For GaN (wurtzite), the aim is a band gap of 1.509 eV, within 0.020 eV, and the biaxial strain in the (0001) plane needed for it is sought through calculations with PBEsol in Elk. Runs could be performed at 0, +1, +2 and +3 % and at no other settings.

At 0 %, the first run yields 1.895 eV. With the first run placed at the extreme end of the range and its result too high, the search could only move in one direction. +1 % was therefore tried next, giving 1.797 eV. Although the last step moved in the right direction, it fell short, and a run further on at +2 % gives 1.659 eV. Drawing a straight line through the last two results puts the target near +3.1 %, so the next run is at +3 %, the closest setting available. It gives 1.521 eV. Since this is within the tolerance of the target value, the search was complete after four runs.